Searching crystals that contain tungsten for a target density

Task: among 11 crystals that contain tungsten, find one whose density is 15.743 g/cm³, within 0.400 g/cm³. Candidates are computed one after another. We use PET-OMAD-S in UPET 0.3.1. The mean atomic mass is known for all candidates. The table gives it.

\begin{tabular}{lrr}
\hline
candidate & structure & mean atomic mass (u) \\
\hline
CrW3O12 & Cm & 49.7 \\
AlWS4 & Cmmm & 56.5 \\
TaW3C4 & Pm-3m & 97.6 \\
Nb3W & R-3m & 115.6 \\
Ti2AlW & P4\_2/mmc & 76.6 \\
CaMgW2Se8 & I-4 & 88.7 \\
WMo2 & C2/m & 125.2 \\
NbAl10W & R-3 & 45.5 \\
ZrW2MoN4 & P3m1 & 76.4 \\
RuWN2 & R-3m & 78.2 \\
NbW2 & I4/mmm & 153.5 \\
\hline
\end{tabular}

Earlier results for crystals that contain tungsten show a pattern. Those with a higher mean atomic mass mostly have a higher density. This guides the choice. ZrW2MoN4 is calculated first. Its density is 12.216 g/cm³. The result lies below the target. So we move to a higher mean atomic mass. TaW3C4, with 97.6 u, gives 15.521 g/cm³. This matches the target of 15.743 g/cm³. The crystal sought is found after two runs.